Calculations with r2SCAN0 in VASP were used to locate the biaxial strain in the (001) plane at which the minimum direct gap of PbTiO3 (P4mm) came to 4.220 eV, within 0.020 eV. The calculations were carried out on structures relaxed with PBEsol. Only the settings 0, +0.75, +1.5 and +2.25 % were available for the calculations.

We started at 0 % and obtained 4.604 eV. With the first result too high at an end of the available range, all remaining candidates lay on a single side. +0.75 % was tried next and gave 4.388 eV. A straight line through the last two runs reached the target at about +1.33 %. The nearest available setting, +1.5 %, gave 4.227 eV. This met the target of 4.220 eV within the tolerance, completing the search after three runs.

The runs described above were made in the order shown below.

```
strain (%)  minimum direct gap (eV)
0                             4.604
0.75                          4.388
1.5                           4.227
```